The aim is to identify, among 13 crystals that contain selenium, one with a Debye temperature of 143.6 K within 6.0 K, and to this end the candidates are calculated one at a time with PET-MAD-S 1.6+D3(BJ) in UPET 0.3.1. The search can draw on the mean atomic mass, known for every candidate and set out in the table below.

| candidate | structure | mean atomic mass (u) |
|---|---|---|
| Hg4Se3S | Pm | 133.9 |
| Mg5PbSe3S3 | Cm | 55.2 |
| In2Cu2SeS3 | C2 | 66.5 |
| NaAgSe | P4/nmm | 69.9 |
| Cd4TeSe3 | P-43m | 101.8 |
| Cd2Hg2SeS3 | Pmm2 | 100.1 |
| Mg2Zn3SeS4 | R3m | 45.2 |
| Mg2SeS | P-4m2 | 39.9 |
| Cd3Hg2SeS4 | I-4m2 | 94.6 |
| Cd2TeSe | P-4m2 | 107.8 |
| Mg7CdTe2Se2S4 | Pm | 51.5 |
| Cd2TeSe | Pmn2_1 | 107.8 |
| Zn2GeSe2S2 | P-42m | 60.8 |

Previous results for crystals that contain selenium suggest an opposing trend: where the mean atomic mass is higher, the Debye temperature is mostly lower, and the search draws on this. Starting with Zn2GeSe2S2, the calculation gives a Debye temperature of 285.1 K. The result lies above the target, so the next candidate should have a higher mean atomic mass. This is Hg4Se3S, whose mean atomic mass is 133.9 u, and it yields 139.7 K. This is accordingly the crystal that the search set out to find.